**Which pressure gives TiVMoN3 (Imm2) the lattice parameter c I wanted**

To find the pressure that brings the lattice parameter c of TiVMoN3 (Imm2) to 8.97 Å (within 0.01 Å), I ran a series of MACE-MPA-0 calculations in MACE. The only settings I can do runs at are 0, 3, 6 and 9 GPa.

My first run was at 0 GPa, which gives 9.07 Å. The current value is too high. I went to 6 GPa because pressure usually shortens the lattice parameters, and that run returned 9.00 Å. Linearly, the last two runs point to about 8.6 GPa. I used 9 GPa, the nearest available setting, which comes out at 8.97 Å. This is close enough to 8.97 Å, so no further runs were needed.